Target: lattice parameter a of ScAlMgO4 (R3m) equal to 3.1891 Å (tolerance 0.0020 Å). Varied: pressure. Method: rigid-ion Morse, LAMMPS 22 Jul 2025. No runs are provided outside the set 0, 2, 4 and 8 GPa.

At 0 GPa, the first calculation yields 3.2000 Å. Value so far: too high. Physically, pressure usually shortens the lattice parameters. The search therefore moves to 4 GPa, with the result 3.1785 Å. Fitting a straight line to the last two results puts the target near 2.0 GPa. The run at 2 GPa, the closest available setting, gives 3.1889 Å. This is within the tolerance, and the search ends.